PBEsol calculations in GPAW are used to find the biaxial strain in the (001) plane at which the mean nearest-neighbour distance of SiGe5Sn2 (I-42m) equals 2.4950 Å to within 0.0020 Å. Runs are available at -2, -1, 0, +1 and +2 % and at no other settings.

At 0 %, the starting point, the calculation yields 2.4909 Å. The value obtained so far is too low. Since stretching a crystal usually moves its atoms apart, the next run uses +1 %, which gives 2.5009 Å. The target of 2.4950 Å is bracketed by the results of the adjacent settings 0 % and +1 %, and neither result lies within the tolerance. This ends the search without a match. The best available is 0 %, with 2.4909 Å, while a straight line between the two results gives about +0.4 % as the setting that would reach the target.